For Te (P3_121), find the share of Te replaced by Se at which the lattice parameter c comes to 5.6740 Å within 0.0500 Å. Each run is a calculation with PBE in VASP. At settings other than 0, 33.3, 66.7, 83.3 and 100 %, no runs are possible.

A first calculation at 66.7 % yields 5.3815 Å. The result lies below the target. To find the direction, a second run is made at 33.3 %: 5.6751 Å.

The search therefore ends here, after two runs, with a result close enough to 5.6740 Å. By interpolation, the setting for exactly 5.6740 Å is about 33.4 %.